Target: a minimum optical phonon frequency of 38.4 cm⁻¹ for SrPbCl4 (R-3m), with a tolerance of 0.8 cm⁻¹. We vary the strain along [11-20] under uniaxial stress and calculate each case with PBE in the unnamed code. Any run has to use one of 0, +1.5, +3 and +4.5 %. Settings in between are not available.

Run one, at +3 %: 29.0 cm⁻¹.

The value falls short, but one run gives no direction. At +1.5 % we get 34.1 cm⁻¹.

A linear estimate through the last two runs points to about +0.2 %. We run the nearest setting, 0 %, and obtain 38.0 cm⁻¹.

That lands within the tolerance around the target 38.4 cm⁻¹, and we stop.